**The strain along [1-100] under uniaxial stress at which MoS2 (R3m) reaches a target minimum direct gap**

Which strain along [1-100] under uniaxial stress gives MoS2 (R3m) a minimum direct gap of 2.17 eV, within 0.01 eV? We address this with HSE06+D3 calculations in VASP 6.6.1. Calculations are available only at -2, -1, 0, +1 and +2 %.

Our first run uses 0 % and returns 2.29 eV. The first value is too high. To learn which way to move, we run at +1 %. This gives 2.23 eV.

The last two runs define a straight line. This line meets the target at about +2.0 %. We use +2 %, the nearest available setting, and obtain 2.17 eV. With this result inside the tolerance, the search stops.